**Matching a required formation energy among crystals of space group Pm**

A formation energy of -0.62 eV/atom, within 0.05 eV/atom, is the target for a search among 14 crystals of space group Pm. The calculations use PBEsol in VASP 6.6.1, one candidate after another.

Known values of the mean atomic mass for all candidates:

```
candidate    mean atomic mass (u)
TiNi3Si3Ge                     48
ZrHfW2Si4                      94
ZrCrO5                         32
Li2H2SO                        11
Ga3In5Sb4P4                    87
InAg7AuPb                     127
Ni6Pd2SiGe7                    69
Al3CoNiCu                      44
Ge4TeSeS2                      70
MgCd3O4                        53
ZrSi5N8                        25
Ti2CoPdSi4                     47
Zn4Se3S                        66
Ni3IrSi4                       60
```

The search is guided by a trend seen in earlier results for crystals of space group Pm: where the mean atomic mass is higher, the formation energy is mostly higher as well.

The first candidate is ZrCrO5, with a formation energy of -2.25 eV/atom. Too low, so the search moves to a higher mean atomic mass. The choice is InAg7AuPb, with 127 u, which gives 0.08 eV/atom. By a linear estimate, the target lies at a mean atomic mass of about 98 u. The next candidate is ZrHfW2Si4, nearest at 94 u, with a result of -0.41 eV/atom. A straight line through the two latest results gives about 80 u for the mean atomic mass. The nearest candidate left, Ga3In5Sb4P4 at 87 u, gives -0.11 eV/atom. The rule of thumb fails for Ga3In5Sb4P4, whose result moved away from the target. The mean atomic mass does not settle the matter alone. Since the value lies above the target, Ni3IrSi4 is chosen next for its lower mean atomic mass of 60 u. It yields -0.63 eV/atom. Its result meets the target of -0.62 eV/atom within the tolerance, and the search among the crystals ends.